The aim is a crystal with a band gap of 0.506 eV, within 0.050 eV, chosen from 14 crystals that contain arsenic. Candidates are calculated one by one with WC in PySCF. These values rest on structures that had already been relaxed, using PBEsol rather than the present method.

Each candidate comes with a known mean atomic mass, given in this table.

```
candidate,structure,mean atomic mass (u)
Ba4CdSnAs4,Cm,108
InAs,zinc blende,95
AlInAsP,P3m1,62
Ga3As2P,Imm2,65
Al4As3P,P-43m,45
MoAs2,Pa-3,82
Cs2CuAsBr6,P4/mmm,88
BAs,wurtzite,43
AlGaIn2As4,P-42m,78
Al2AsP,Pmn2_1,40
Al2AsP,P-4m2,40
Tl3AsS3,R3m,112
CsSr2AsCl2,P-6m2,76
Al2Ga2InAs3P2,Pm,59
```

For crystals that contain arsenic, I know from earlier results that the band gap mostly falls as the mean atomic mass rises. Where I need a smaller band gap, I pick a candidate whose mean atomic mass is higher.

The first candidate is Al4As3P. It gives 1.351 eV. The result is too high. The next candidate should have a higher mean atomic mass, so I take MoAs2, with 82 u, and obtain 0.000 eV. From a linear estimate based on the last two results, the target should lie near a mean atomic mass of 68 u. The closest remaining candidate is Ga3As2P (65 u). It gives 0.758 eV. A linear estimate from the last two runs gives a mean atomic mass of about 71 u. The closest candidate still available is CsSr2AsCl2, at 76 u, and it comes out at 0.480 eV. That meets the target 0.506 eV within the tolerance, so the search ends with this crystal.